My aim is a crystal among 9 crystals that contain vanadium with a formation energy of -1.989 eV/atom, give or take 0.070 eV/atom. I run PBE calculations in ABINIT 10.8.3 for one candidate after another. I start from earlier calculations, which give the volume per atom for every candidate:

<table>
<tr><th>candidate</th><th>structure</th><th>volume per atom (Å³)</th></tr>
<tr><td>VGaSi2O8</td><td>I-4m2</td><td>9.6</td></tr>
<tr><td>VInO4</td><td>Cmmm</td><td>11.6</td></tr>
<tr><td>VAlO4</td><td>Cmmm</td><td>9.5</td></tr>
<tr><td>TaV</td><td>R-3m</td><td>16.6</td></tr>
<tr><td>VGaO4</td><td>Cmmm</td><td>10.2</td></tr>
<tr><td>V3CdN</td><td>Pm-3m</td><td>13.0</td></tr>
<tr><td>V4AlC3</td><td>P6_3/mmc</td><td>10.5</td></tr>
<tr><td>VWSi4</td><td>P4/mmm</td><td>13.3</td></tr>
<tr><td>VB2</td><td>P6/mmm</td><td>7.8</td></tr>
</table>

I used a trend from earlier results for crystals that contain vanadium. Those with a larger volume per atom mostly also have a higher formation energy. The first calculation, for VGaSi2O8, gives -2.139 eV/atom. Since the result is too low, I moved to VGaO4, whose volume per atom is larger at 10.2 Å³. The result is -1.984 eV/atom. This crystal meets the target of -1.989 eV/atom, and I stopped the search here.